Goal: the pressure at which AlB7N8 (P-6m2) has a lattice parameter a of 2.6046 Å, within 0.0004 Å. Calculations with PET-OMAD-S+D3(BJ) in UPET. Settings other than 0, 1, 2 and 3 GPa cannot be run.

Beginning at 0 GPa: 2.6076 Å. Value too high. Because pressure usually shortens the lattice parameters, the search moves to 1 GPa. Result: 2.6049 Å. The target of 2.6046 Å is met within tolerance, so the search stops here.